Calculations with PBEsol+D3 in SIESTA are used to determine the biaxial strain in the (001) plane at which Si3GeSn2N8 (C2) attains a minimum direct gap of 1.82 eV, to within 0.01 eV. It should be said that the structures were not relaxed in these calculations but had been relaxed beforehand with PBE. The calculations, however, can be carried out only at the settings -1.6, -0.8, 0, +0.8 and +1.6 %, and the answer must therefore be sought among these values.

The first run, at 0 %, gives 1.85 eV. The value so far lies above the target, but one run alone does not reveal the direction in which to move, so a second is made at +0.8 %, giving 1.78 eV. Between 0 % and +0.8 % there is no further setting to try, and neither of them brings the result within the tolerance of the target. The closest approach is that of 0 %, which gives 1.85 eV. If the result varied linearly between the two, it would reach 1.82 eV at about +0.34 %.